## Candidates for a target band gap among crystals of space group P-43m

Which of 12 crystals of space group P-43m has a band gap of 2.1 eV within 0.1 eV? Candidates are calculated one at a time with HSE06 in the unnamed code. The crystal structures were relaxed beforehand with a different method, PBE. Each candidate's mean atomic mass is available in advance, as listed:

```
candidate  mean atomic mass (u)
NbCu3S4                    51.5
Y3GaN4                     49.1
CdHg3Te4                  153.1
GeSn4C3                    72.9
Cd3HgTe4                  131.0
NbCu3Se4                   74.9
Hg4TeSe3                  145.9
VCu3S4                     46.2
TaCu3S4                    62.5
Si3Ge4Sn                   61.7
GeC7                       19.6
GaSb3N4                    61.4
```

For crystals of space group P-43m, earlier results show that those with a higher mean atomic mass mostly have a smaller band gap. The next candidate is chosen on this basis.

1. Y3GaN4 is calculated first. Its band gap is 1.5 eV.
2. The last value is too low. Moving to a lower mean atomic mass, the next candidate is GeC7, with 19.6 u. It gives 3.4 eV.
3. By a linear estimate from the last two results, the target lies at a mean atomic mass near 39.8 u. VCu3S4, at 46.2 u, is the closest remaining candidate and gives 2.1 eV.

This crystal meets the target of 2.1 eV within tolerance. The search ends after three runs.